## Formation energy across crystals that contain zinc: a search for a target value

Among 9 crystals that contain zinc, we look for a formation energy of −1.4384 eV/atom within 0.0400 eV/atom, computing each candidate with PBE+D3(BJ) in SIESTA. We take the volume per atom of each candidate from earlier calculations and collect it in the table below.

| candidate | structure | volume per atom (Å³) |
|---|---|---|
| ZnS | zinc blende | 19.8 |
| ZnIn2Te3Se | Cm | 32.2 |
| MgZnCd2Te4 | I-4 | 32.9 |
| Ba3ZnP2S | P4/mmm | 32.6 |
| Zn7Se6S | Imm2 | 22.7 |
| MgZnCdS2O | Cmc2_1 | 18.4 |
| ZnCdSnO4 | Pmma | 13.3 |
| ZnS | wurtzite | 19.8 |
| Mg2Zn2Cd2S5O | Cm | 20.7 |

The choice follows a trend seen in earlier results for crystals that contain zinc. Those with a larger volume per atom mostly also have a higher formation energy. We begin with ZnS (wurtzite) and find −0.8663 eV/atom. This is too high, so we take a crystal with a smaller volume per atom next: ZnCdSnO4, whose volume per atom is 13.3 Å³. It gives −1.4655 eV/atom. This crystal matches the target of −1.4384 eV/atom, and the search stops after two runs.